### Adjustment of pressure to reach a set mean nearest-neighbour distance for Ir (fcc)

The question was at which pressure the mean nearest-neighbour distance of Ir (fcc) would be 2.716 Å, with a tolerance of 0.002 Å. It was answered by runs with PET-MAD-S 1.6 in UPET. The runs were restricted to the following settings: 0, 2.5, 5 and 10 GPa.

The first run, at 5 GPa, gave 2.708 Å. The result up to this point was too low. Because pressure usually brings the atoms closer together, the setting was changed to 2.5 GPa. This gave 2.716 Å. The target of 2.716 Å was thereby met within the tolerance, and the search ended after two runs.